### Finding the biaxial strain in the (0001) plane that gives MoS2 (P6_3/mmc) the wanted band gap

Question: at which biaxial strain in the (0001) plane does MoS2 (P6_3/mmc) reach a band gap of 0.625 eV, to within 0.020 eV? The answer comes from PBE+D3(BJ) calculations run in VASP. The available runs cover 0, +1.2, +2.4 and +3.6 %, and nothing in between or beyond.

At 0 %, the first result is 0.780 eV.

An extreme setting was tried first. The value there is too high. Only one direction is left open. Setting +1.2 % is run next. It yields 0.753 eV.

Right direction, too small a step. A run further along, at +2.4 %, comes out at 0.612 eV.

That counts as a match for the target, and the search ends here after three runs.

To keep track, the runs above are listed again in the table, in the same order in which they were made.

```
strain (%)  band gap (eV)
0                   0.780
1.2                 0.753
2.4                 0.612
```